For Sn2SeS3 (P3m1), the question is which pressure brings the density to 5.17 g/cm³ within 0.02 g/cm³. Calculations with PBE+D3(BJ) in VASP 6.6.1 were used to find out. In practice, runs were possible at the following settings and no others: 0, 1, 2 and 4 GPa.

At 0 GPa, the first calculation gives 4.90 g/cm³. It is known that pressure raises the density. As the result up to this point was too low, this pointed towards 2 GPa, which gave 5.18 g/cm³. The result is within the tolerance of the target, so the search finished after two runs. If the runs are interpolated, a value of exactly 5.17 g/cm³ would occur at roughly 1.93 GPa.